We seek the strain along [001] under uniaxial stress at which BaP2H4O4 (Ccce) has a volume per atom of 12.978 Å³ (tolerance 0.005 Å³). The volume per atom is calculated with r2SCAN+D3(BJ), using VASP 6.6.1. The available settings are -1, -0.5, 0, +0.5 and +1 %. Runs cannot be performed anywhere else.

Starting at 0 %, the calculation gives 12.947 Å³. The value so far is too low. Since stretching a crystal usually gives it more volume, the next setting to try is +0.5 %, which gives 12.978 Å³. That lies within the tolerance, and the search is complete after two runs.